**The biaxial strain in the (111) plane that gives LaAlO3 (cubic perovskite) a chosen in-plane stress**

The question here is at which biaxial strain in the (111) plane the in-plane stress of LaAlO3 (cubic perovskite) reaches 9.09 GPa, within 0.90 GPa. It is answered with PBEsol calculations in the unnamed plane-wave code. For this question the available runs cover -2, -1, +1 and +2 % only.

The search begins at -2 %, where the result is -10.29 GPa.

So far the result is too low. It is known that more stretching needs more tensile stress, so +1 % is the natural next step, and it gives 4.53 GPa.

A linear estimate from the last two results puts the target near +1.9 %, so the next run is at +2 %, the closest setting available, and gives 8.69 GPa.

The value is close enough to the target of 9.09 GPa, which ends the search after three runs.